# Volume per atom screening of crystals of space group I-4 against a target value

The aim is to find which of 11 crystals of space group I-4 has a volume per atom of 22.42 Å³, to within 0.50 Å³. The volume per atom is calculated for one candidate at a time with PBEsol in VASP.

The mean atomic mass is already known for every candidate and is listed below.

| candidate | mean atomic mass (u) |
|---|---|
| Li2AlInS4 | 35.5 |
| AgPbBO4 | 55.7 |
| Cu2ZnSnS4 | 54.9 |
| NaGa2AgTe4 | 97.6 |
| ScTlAg2S4 | 74.2 |
| ZrTi2SnO8 | 36.1 |
| MgSi2GeAs4 | 56.6 |
| Na2AlBSe4 | 50.0 |
| AlGaIn2P4 | 56.3 |
| Li3AgH8N4 | 12.0 |
| BaCaZrHfO6 | 54.3 |

For crystals of space group I-4, previous results indicate that the volume per atom is mostly larger where the mean atomic mass is higher, and the search makes use of this.

1. The search starts with MgSi2GeAs4, which gives 23.08 Å³.
2. This is too high, so a crystal with a lower mean atomic mass comes next: Cu2ZnSnS4, whose mean atomic mass is 54.9 u. It gives 19.44 Å³.
3. The result lies below the target. The next choice, AlGaIn2P4, has a higher mean atomic mass of 56.3 u and gives 22.64 Å³.

This crystal is therefore the one being looked for.